I search for the biaxial strain in the (001) plane that gives WSnO5 (Pm) a minimum direct gap of 1.60 eV (tolerance 0.01 eV), calculating with r2SCAN in the unnamed plane-wave code. I can only run the calculations at -1.6, -0.8, 0, +0.8 and +1.6 %.

Starting point: −1.6 %, giving 1.69 eV.

With the first run at an end of the range and its value too high, only settings on one side remain. I tried 0 % and got 1.52 eV.

A straight line through the last two runs reaches the target at about −0.75 %. The nearest available setting is −0.8 %, which gives 1.60 eV.

That is inside the tolerance, and I need no further runs.